### Setting the biaxial strain in the (001) plane to reach a wanted mean nearest-neighbour distance for Hf3Ni2Si3 (Cmcm)

In this exercise we ask at which biaxial strain in the (001) plane the mean nearest-neighbour distance of Hf3Ni2Si3 (Cmcm) reaches 2.468 Å, within 0.001 Å. We answer it with PET-OMat-S calculations in UPET 0.3.1. For this exercise, a calculation can be done at 0, +0.5, +1 and +1.5 %, but not in between or beyond these values.

The first run, at +1.5 %, gives 2.471 Å. The value so far is too high. Since stretching a crystal usually moves its atoms apart, the next setting should be +0.5 %. It gives 2.461 Å. From the last two results, a straight line suggests about +1.20 %. So we try +1 %, the nearest available setting. The result is 2.466 Å. Neither +1 % nor +1.5 % gives a result within the tolerance, although the target of 2.468 Å lies between them and they are neighbouring settings. The nearer one is +1 %, at 2.466 Å. If we join the two results with a straight line, the target is reached at about +1.20 %.